This section seeks the strain along [0001] under uniaxial stress at which RbBe2BO3F2 (R32) attains a band gap of 6.17 eV, to within 0.01 eV, using PBEsol as implemented in VASP 6.6.1. Calculations are available only at -3, -2, -1 and 0 %, so the answer can be given only in terms of these settings.

The first setting tried is 0 %, which gives 6.07 eV. With the first run at one end of the range producing a value that was too low, only settings lying on one side were left to examine. Of these, -2 % came next, and the result was 6.17 eV. Since this agrees with the target of 6.17 eV within the tolerance, no further runs are needed.